## Adjustment of biaxial strain in the (001) plane to obtain a given effective electron mass in WSnO5 (Pm)

The aim is to find the biaxial strain in the (001) plane for which WSnO5 (Pm) has an effective electron mass of 0.579 mₑ, to within 0.007 mₑ. Calculations with PBEsol, carried out in CP2K, serve this purpose. Calculations can be performed only at the following settings: -1.6, -0.8, 0, +0.8 and +1.6 %.

The starting point is −1.6 %, which gives 0.683 mₑ. Because the initial run employed an extreme setting and its result exceeded the target, the search can continue in one direction only. The setting 0 % is taken next and yields 0.549 mₑ. The target lies between the results at −1.6 % and 0 %. The next run is therefore made at −0.8 %, between these two settings, and gives 0.582 mₑ. With this result the target of 0.579 mₑ is met within the tolerance, and the search is complete. Interpolation between the runs places the exact value of 0.579 mₑ at about −0.727 %.